**Search of crystals of space group Cm for a wanted Debye temperature**

To find a crystal among 9 crystals of space group Cm with a Debye temperature of 449.63 K (within 4.00 K), I calculated candidates one at a time using Tersoff in LAMMPS. From earlier calculations, the mean nearest-neighbour distance of each candidate is already known:

| candidate | mean nearest-neighbour distance (Å) |
|---|---|
| SiGe11 | 2.43 |
| SiGe | 2.38 |
| Si7Ge5 | 2.37 |
| Si7Ge3 | 2.37 |
| Si13Ge | 2.35 |
| Si5Ge7 | 2.39 |
| Si9Ge5 | 2.37 |
| Si9Ge | 2.36 |
| Si11Ge | 2.35 |

Among crystals of space group Cm, a larger mean nearest-neighbour distance mostly goes with a lower Debye temperature, at least in earlier results. That is a useful guide here.

First up is Si7Ge5, which gives 463.87 K.

With the last result too high, SiGe follows (mean nearest-neighbour distance 2.38 Å, which is larger), and it gives 448.97 K.

This crystal matches 449.63 K within tolerance, which ends the search.